Locating a wanted refractive index among crystals that contain titanium

This section searches 8 crystals that contain titanium for one whose refractive index is 2.799, within 0.030. Each candidate is calculated in turn with PBE in VASP.

For each candidate, the band gap is already known from earlier calculations and is given below.

\begin{tabular}{lr}
\hline
candidate & band gap (eV) \\
\hline
SrTi2SnO6 (Fm-3m) & 1.517 \\
TiSnO4 (Pmma) & 2.664 \\
TiSnO4 (Cmmm) & 1.609 \\
Sr2HfTiO6 (Amm2) & 2.755 \\
TiPtGe (half-Heusler) & 0.866 \\
PbTiO3 (I4/mcm) & 1.592 \\
Hf2TiSiO8 (I-4m2) & 3.669 \\
Sr2ZrTiO6 (Fm-3m) & 2.394 \\
\hline
\end{tabular}

Since earlier results for crystals that contain titanium show that those with a larger band gap mostly have a lower refractive index, the band gap of each candidate offered a guide to where its refractive index would lie.

1. TiPtGe is calculated first. Its refractive index is 4.454.
2. This is too high, so a crystal with a larger band gap is next: TiSnO4 (Pmma), whose band gap is 2.664 eV. It gives 1.657.
3. A straight line through the last two results puts the target at a band gap of about 1.930 eV. Of the candidates left, TiSnO4 (Cmmm) comes nearest (1.609 eV), and it gives 2.420.
4. With the value too low, a candidate with a smaller band gap follows. SrTi2SnO6, whose band gap is 1.517 eV, gives 2.804.

With a value of 2.804, SrTi2SnO6 meets the target of 2.799, after four runs in total.